This search covers 12 crystals of space group P3m1 that contain antimony, and the aim is a maximum zone-centre phonon frequency without LO shift of 179 cm⁻¹ within 30 cm⁻¹. Candidates are calculated one by one with PET-OMat-S in UPET.

Already known for all candidates, the mean atomic mass is listed below.

| candidate | mean atomic mass (u) |
|---|---|
| Ga3BSbP3 | 54 |
| Ga2BSbAs2 | 70 |
| In3BSbP3 | 71 |
| In4Sb3P | 107 |
| B6Sb5N | 57 |
| AlBSbAs | 59 |
| B3SbAsN | 41 |
| Mn3Au2PtSb3 | 124 |
| GaBSb2 | 81 |
| Al3BSbP3 | 38 |
| Al6SbP5 | 37 |
| AlGa3Sb2As2 | 79 |

Earlier results for crystals of space group P3m1 that contain antimony show that those with a higher mean atomic mass mostly have a lower maximum zone-centre phonon frequency without LO shift, and this guides the choice.

The first candidate is In3BSbP3, with a maximum zone-centre phonon frequency without LO shift of 475 cm⁻¹. The value lies above the target, so the search turns to a higher mean atomic mass and takes In4Sb3P, at 107 u. This gives 275 cm⁻¹. A straight line through the last two results puts the target at a mean atomic mass of about 124 u. Of those left, Mn3Au2PtSb3 comes nearest (124 u), and it gives 174 cm⁻¹. With this result, the crystal sought has been found.